Among 12 crystals that contain phosphorus, the search looks for a band gap of 1.5 eV, within 0.1 eV. Each candidate receives its own calculation with evGW0@r2SCAN in VASP. Before these calculations, a relaxation with r2SCAN fixed the crystal structures. Each candidate comes with a known mean atomic mass, given below.

| candidate | structure | mean atomic mass (u) |
|---|---|---|
| GaIn2AsP2 | Cm | 72.71 |
| AgP2 | P2_1/c | 56.61 |
| B2AsP | Cm | 31.88 |
| AlInBP3 | Cm | 40.92 |
| Al3As2P | I-4m2 | 43.63 |
| PNO | Cc | 20.33 |
| AlGa2In2P5 | R3m | 55.09 |
| Al3In2As4P | Imm2 | 64.12 |
| AlGa2P3 | I-4m2 | 43.23 |
| Ag3PS4 | I-42m | 60.35 |
| In3As2P | I-4m2 | 87.55 |
| K2Mg2SbP | P4mm | 46.59 |

In earlier results for crystals that contain phosphorus, the band gap is mostly smaller when the mean atomic mass is higher. The candidates are chosen with this in mind.

B2AsP comes first and gives 1.7 eV.

Too high. A candidate with a higher mean atomic mass follows, namely AlInBP3 at 40.92 u, and yields 1.5 eV.

The search ends here, after two runs, with this crystal as the answer.